In this exercise we look among 13 crystals that contain boron for one with a maximum zone-centre phonon frequency without LO shift of 620.2 cm⁻¹, within 20.0 cm⁻¹. The maximum zone-centre phonon frequency without LO shift is calculated for one candidate at a time with LDA in SIESTA.

For every candidate the mean nearest-neighbour distance is known from earlier calculations, and the table below summarises these values.

```json
[
  {"candidate": "ZrB", "structure": "rock salt", "mean nearest-neighbour distance (Å)": 2.417},
  {"candidate": "BSbN2", "structure": "P-3m1", "mean nearest-neighbour distance (Å)": 1.842},
  {"candidate": "B2PN", "structure": "R3m", "mean nearest-neighbour distance (Å)": 1.676},
  {"candidate": "GaBSb2", "structure": "C2/m", "mean nearest-neighbour distance (Å)": 2.596},
  {"candidate": "TaBO4", "structure": "I4_1/amd", "mean nearest-neighbour distance (Å)": 1.554},
  {"candidate": "AlBP2", "structure": "R3m", "mean nearest-neighbour distance (Å)": 2.072},
  {"candidate": "BAs", "structure": "P6_3/mmc", "mean nearest-neighbour distance (Å)": 1.947},
  {"candidate": "BSbAs2", "structure": "P-3m1", "mean nearest-neighbour distance (Å)": 2.314},
  {"candidate": "AlB2PN2", "structure": "Cm", "mean nearest-neighbour distance (Å)": 1.591},
  {"candidate": "InB3As4", "structure": "P-43m", "mean nearest-neighbour distance (Å)": 2.195},
  {"candidate": "MnB2", "structure": "P6/mmm", "mean nearest-neighbour distance (Å)": 1.881},
  {"candidate": "AlBSb2", "structure": "P3m1", "mean nearest-neighbour distance (Å)": 2.380},
  {"candidate": "TlBAsP", "structure": "R3m", "mean nearest-neighbour distance (Å)": 2.146}
]
```

The choice of candidates is guided by earlier results for crystals that contain boron, in which a larger mean nearest-neighbour distance mostly comes with a lower maximum zone-centre phonon frequency without LO shift. The first candidate is TaBO4, and the calculation gives 1026.7 cm⁻¹. Because the value is above the target, we look for a larger mean nearest-neighbour distance and take AlBP2 (2.072 Å). Its result is 723.5 cm⁻¹. A straight line through the last two results puts the target at a mean nearest-neighbour distance of about 2.248 Å. Of the candidates left, InB3As4 is closest, at 2.195 Å. It gives 609.2 cm⁻¹. With this result the search is over, because this crystal is the one being sought.